This part searches for a value of the strain along a shortest lattice vector under uniaxial stress that brings the minimum direct gap of SnSb2Te2Se2 (single layer) to 0.466 eV. Results within 0.007 eV count as a match. The method is r2SCAN, and the program is GPAW. The set of possible settings is 0, +0.8, +1.6 and +3.2 %, and no others can be run.

A first run is made at 0 %. It gives 0.606 eV. A value above the target at the end of the range leaves only one direction open. The run with +0.8 % comes next and gives 0.578 eV. A straight line through the last two runs reaches the target at about +4.00 %. The nearest available setting is +3.2 %. It gives 0.463 eV. This value is close enough to 0.466 eV. No further runs are needed.

All runs are collected in the following table. They appear in the order in which they were done.

```
strain (%),minimum direct gap (eV)
0,0.606
0.8,0.578
3.2,0.463
```